The target is a maximum zone-centre phonon frequency without LO shift of 295 cm⁻¹ for CdO (rock salt), with a tolerance of 3 cm⁻¹. The pressure is varied, and each setting is calculated with PBE in SIESTA 5.4.2. Only the values 0, 3, 6 and 12 GPa can be sampled in the calculations.

We start at 0 GPa. The result is 274 cm⁻¹. Run one used the outermost setting, and the value came out too low. The remaining settings are all on one side. The search moved to 3 GPa. This run gave 285 cm⁻¹.

A straight line through the last two runs reaches the target at about 5.7 GPa. The nearest available setting is 6 GPa, which gives 295 cm⁻¹. This meets the target of 295 cm⁻¹ within the tolerance. The search ends.